What biaxial strain in its plane brings the band gap of MgSnO2 (single layer) to 2.676 eV? We accept anything within 0.008 eV and find it with r2SCAN calculations in VASP. The settings we can run are -2, -1, 0, +1 and +2 %, and those are the only ones available to us.

The first run is at 0 %, and it gives 2.590 eV. The result is too low, and we need a second point to know which way to move. At -1 % we get 2.547 eV.

Putting a straight line through the last two results puts the target at roughly +2.0 %. The closest setting is +2 %, and there we get 2.674 eV. This is close enough to 2.676 eV, and we can stop after three runs.